The question here is which share of Ge replaced by Si brings the heat capacity at 300 K of LiAlGe (half-Heusler) to 21.95 J/(K·mol of atoms), within 0.05 J/(K·mol of atoms). I ran PBEsol in VASP to find it. The available runs cover 0, 25, 50, 75 and 100 % and nothing in between.

At 50 % the result is 21.70 J/(K·mol of atoms). The result lies below the target. I do not yet know which way to go, so I try 0 %, which gives 22.16 J/(K·mol of atoms). Drawing a straight line through the last two results puts the target at about 23 %. At 25 %, the nearest setting I can use, the result is 21.93 J/(K·mol of atoms). This result meets the target within the tolerance, and three runs were enough.